The target is a minimum direct gap of 5.829 eV for SiO2 (P3_221), with an accepted deviation of 0.010 eV. The required biaxial strain in the (0001) plane is found from a series of PBE calculations in VASP 6.6.1. Runs are possible at the following settings only: -2.4, -1.2, 0, +1.2 and +2.4 %.

Starting at 0 %, the first result is 5.968 eV.

The value obtained so far lies above the target. To determine the direction in which to proceed, a run at -2.4 % is added, and 6.051 eV is obtained.

The value moved away from the target. The setting is therefore changed in the opposite direction, to +2.4 %, where 5.829 eV is obtained.

The target is thereby met within the tolerance, so no further runs are made.